Tuning the in-plane stress of AlGa2SbAs2 (Cm) through the biaxial strain in the (001) plane

Which biaxial strain in the (001) plane gives AlGa2SbAs2 (Cm) an in-plane stress of -2.6 GPa? A result within 0.3 GPa counts as a hit. Runs are made with r2SCAN in VASP. The runs are limited to -2, -1, +1 and +2 %.

The first setting tried is +1 %. It yields 1.2 GPa. So far the result is too high. Since more stretching needs more tensile stress, we move to -1 %. The result is -1.3 GPa.

Draw a straight line through the last two results. It meets the target near -2.0 %. The closest setting we can use is -2 %, which gives -2.7 GPa. The tolerance is met. The search took three runs in total.